Mean nearest-neighbour distance of ZrCrN2 (P4/mmm) as a function of biaxial strain in the (001) plane

Calculations with r2SCAN in VASP are used to determine the biaxial strain in the (001) plane at which ZrCrN2 (P4/mmm) has a mean nearest-neighbour distance of 2.201 Å, within 0.001 Å. Calculations are available only at 0, +0.75, +1.5 and +2.25 %, so the question can be answered only for these settings.

For the first run, at 0 %, the value obtained is 2.210 Å.

Because the opening run at the extreme end of the range already produced a value above the target, the search could move in one direction only. At +0.75 % the result was 2.201 Å.

That value is acceptable, and the search is complete.